The question was at which biaxial strain in the (0001) plane the volume per atom of Al6GaN7 (R3m) would be 10.363 Å³, with a tolerance of 0.050 Å³. It was answered by runs with PBEsol in VASP 6.6.1. The available settings were limited to -3, -1.5, 0, +1.5 and +3 %, and no runs were made at other values.

The search began at 0 %, where the calculation gave 10.611 Å³. It was known that stretching a crystal usually gives it more volume. As the value was too high, -3 % was chosen next, and it gave 10.101 Å³. From the last two runs, a linear estimate placed the target at roughly -1.5 %. The nearest setting available was -1.5 %, which gave 10.354 Å³. The result lay within the tolerance around the target of 10.363 Å³, so no further run was made.